The task is to find which of 10 crystals with the zinc-blende structure has a lattice parameter a of 5.3372 Å, within 0.0500 Å. The lattice parameter a is calculated for one candidate at a time with PET-OMat-S in UPET.

The table below gives the mean atomic mass for each candidate.

| candidate | mean atomic mass (u) |
|---|---|
| LuTe | 151 |
| BeO | 13 |
| BeS | 21 |
| AgCl | 72 |
| ZrC | 52 |
| PdSb | 114 |
| NiSe | 69 |
| HfC | 95 |
| PtS | 114 |
| BeSe | 44 |

The selection uses a trend from earlier results for crystals with the zinc-blende structure: where the mean atomic mass is higher, the lattice parameter a is mostly larger. Starting with ZrC, the result is 5.0932 Å. Since the value is below the target, NiSe is chosen next for its higher mean atomic mass of 69 u. It yields 5.3218 Å. This meets the target of 5.3372 Å, so the search ends with this crystal after two runs.